Films that contain indium: selection by electron affinity

This entry seeks a crystal with an electron affinity of 4.16 eV, within 0.04 eV, among 11 films that contain indium. Each candidate is calculated in turn with PBEsol, using GPAW.

The band gap of each candidate is known from earlier calculations and is listed below.

| candidate | crystal structure | film | band gap (eV) |
|---|---|---|---|
| InAlN2(110) | I-42d | 5.0 Å | 0.718 |
| InAgS2(11-20) | P3m1 | 6.1 Å | 0.850 |
| AlIn5As6(010) | Cm | 12.7 Å | 0.742 |
| InN(110) | zinc blende | 8.8 Å | 0.457 |
| Sc2GaInO6(10-10) | P-3m1 | 5.8 Å | 1.376 |
| InP(11-20) | wurtzite | 4.1 Å | 1.932 |
| Al2Ga2InAs5(11-20) | R3m | 4.1 Å | 1.663 |
| AlInSbAs(11-20) | P3m1 | 13.0 Å | 0.780 |
| In3SbAs2(100) | I-4m2 | 4.4 Å | 1.057 |
| Y2ScInN4(110) | P4mm | 11.9 Å | 0.939 |
| AlGaIn2As4(010) | Cm | 6.2 Å | 0.301 |

The choice is guided by earlier results for films that contain indium, in which a larger band gap is mostly accompanied by a smaller electron affinity. The first calculation, for InP(11-20), yields 3.67 eV. The value lies below the target, so Al2Ga2InAs5(11-20), whose band gap of 1.663 eV is smaller, is calculated next, giving 3.73 eV. With the result below the target, In3SbAs2(100) follows, having a band gap of 1.057 eV, which is smaller. Its result is 3.81 eV. The result falls short of the target. The next candidate is therefore AlInSbAs(11-20), whose band gap is smaller at 0.780 eV, and it yields 4.15 eV. That result is within the tolerance, and this crystal is therefore the one sought.